### The biaxial strain in the (100) plane at which TaNbAs2 (Imm2) reaches a target density

We ask at which biaxial strain in the (100) plane the density of TaNbAs2 (Imm2) reaches 10.03 g/cm³, within 0.01 g/cm³. We answer this with PBEsol calculations in CP2K. Calculations are available only at 0, +0.8, +1.6 and +2.4 %.

The initial setting is 0 %. It yields 10.11 g/cm³. The current result is too high. It is known that stretching a crystal usually lowers its density. This points to +0.8 %, which yields 10.03 g/cm³. It matches 10.03 g/cm³ within the tolerance. The search ends after two runs.